We wish to determine the strain along [0001] under uniaxial stress that brings the density of InP (wurtzite) to 4.829 g/cm³, to within 0.005 g/cm³. The calculations are made in CP2K 2026.2 with LDA. It should be kept in mind that runs are possible at 0, +1.2, +2.4 and +3.6 % and at no other settings.

At 0 %, the calculated value is 4.863 g/cm³. Our result is too high, and we use what is known to decide the next step. As stretching a crystal usually lowers its density, the appropriate setting is +2.4 %. With it we obtain 4.799 g/cm³.

Assuming a straight line through the two most recent points, we expect the target at about +1.3 %. The run at +1.2 %, the nearest available setting, gives 4.831 g/cm³. This is within the tolerance of the target, so the search ends here after three runs.